This section follows a search for the pressure at which the lattice parameter c of Ge2SnAs (Pmm2) equals 2.85 Å within 0.01 Å, using LDA in CP2K. It is worth keeping in mind that the runs are limited to a fixed set of settings, namely 0, 2, 4 and 8 GPa.

A first calculation at 4 GPa yields 2.82 Å.

As pressure usually shortens the lattice parameters, and the present value is too low, the search moves towards 2 GPa. With this setting we obtain 2.85 Å.

Since this lies within the tolerance, no further runs are needed. In total the search took two runs.